### Finding the thickness of a film with (11-20) faces at which Al2SbP (R3m) reaches a set minimum direct gap

Goal: a minimum direct gap of 2.280 eV for Al2SbP (R3m), within 0.040 eV, by adjusting the thickness of a film with (11-20) faces. All runs use LAK in VASP 6.6.1. I took the structures from an earlier relaxation with PBE. The available settings are 4.1, 8.3, 12.4 and 16.6 Å. I cannot run the calculation at any other value.

The first run, at 16.6 Å, gives 1.431 eV.
Run one was made at the extreme setting and fell short of the target. With the remaining settings all on one side, 8.3 Å came next. Its result was 1.654 eV.
The direction was right, but the step fell short, so the next run is at 4.1 Å. It yields 2.293 eV.
With that, the target is met and no further runs are needed.